### Locating the wanted mean nearest-neighbour distance among crystals that contain germanium

Which of 9 crystals that contain germanium has a mean nearest-neighbour distance of 1.818 Å, within 0.020 Å? Candidates are calculated one at a time with PET-OMAD-S+D3(BJ) in UPET. The mean atomic mass of each candidate is already known:

```
candidate           mean atomic mass (u)
Si3Ge3N8 (Cc)                      29.59
MgGeSe3 (R3c)                      66.77
Ru4Si3Ge (R3)                      70.15
SiGeSnN4 (Pm)                      39.35
ZnCu2GeSe4 (I-42m)                 72.62
ZrHf2GeO8 (Amm2)                   54.07
Si5GeC6 (P31m)                     23.76
SiGe3O8 (C2/m)                     31.16
GeO2 (Pccn)                        34.88
```

Among crystals that contain germanium, earlier results show that a higher mean atomic mass mostly goes with a larger mean nearest-neighbour distance. This guides the choice of candidates.

Starting with GeO2, the result is 1.729 Å. Since the value is too low, the next candidate is SiGeSnN4, whose mean atomic mass is higher (39.35 u). Result: 1.808 Å. The crystal therefore meets the target 1.818 Å, which completes the search.